# Share of B replaced by Al needed to reach a target density for BN (wurtzite)

For BN (wurtzite), runs with optB88-vdW in SIESTA 5.4.2 search for the share of B replaced by Al that brings the density to 3.216 g/cm³, within 0.010 g/cm³. At settings other than 0, 16.7, 66.7, 83.3 and 100 %, no runs can be done.

A first calculation at 100 % returns 3.172 g/cm³. A first run at the outermost setting fell short, giving a value that was too low. Settings on the opposite side are all that remain. At 83.3 %, the result is 3.223 g/cm³. The target of 3.216 g/cm³ is met within the tolerance, and the search is complete after two runs. Exactly 3.216 g/cm³ would correspond, by interpolation, to about 85.6 %.